At which biaxial strain in the (001) plane does the effective hole mass of Sc2GeTe2Se2 (I-4m2) come to 0.190 mₑ, within 0.005 mₑ? Calculations with mBJ in VASP are used to answer this. Each structure had first been relaxed with r2SCAN. Calculations are available only at the following settings: -2, -1, 0, +1 and +2 %.

A first calculation at 0 % gives 0.230 mₑ.

The value is too high. As a single run gives no direction, a second is made at -2 %, giving 0.188 mₑ. This is within the tolerance, and the search ends after two runs.